### Searching crystals of space group P3m1 that contain arsenic for a target shear modulus

Which of 12 crystals of space group P3m1 that contain arsenic has a shear modulus of 41 GPa, within 1 GPa? The shear modulus is calculated with PBEsol in VASP, one candidate at a time. The following table lists the volume per atom of each candidate, taken from earlier calculations.

```
candidate   volume per atom (Å³)
AlB2As3                    16.41
In4SbAs3                   29.80
Al2GaAs3                   22.85
AlIn3SbAs3                 28.38
In4Sb2AsP                  30.62
AlGa2AsP2                  21.02
Ga4Sb2AsP                  24.89
Ag2PbAsI                   26.73
Al6Sb3As2P                 25.57
AlGa2As2P                  21.89
Al4Sb2AsP                  25.32
AlGaIn4As6                 26.40
```

Since earlier results for crystals of space group P3m1 that contain arsenic show that those with a larger volume per atom mostly have a lower shear modulus, the volume per atom of each candidate offered a guide to where its shear modulus would lie. Starting with AlGa2As2P, the calculation gives 44 GPa. This is too high, so a crystal with a larger volume per atom is next: Al2GaAs3, whose volume per atom is 22.85 Å³. It gives 41 GPa. This matches the target of 41 GPa, so the search stops with this crystal.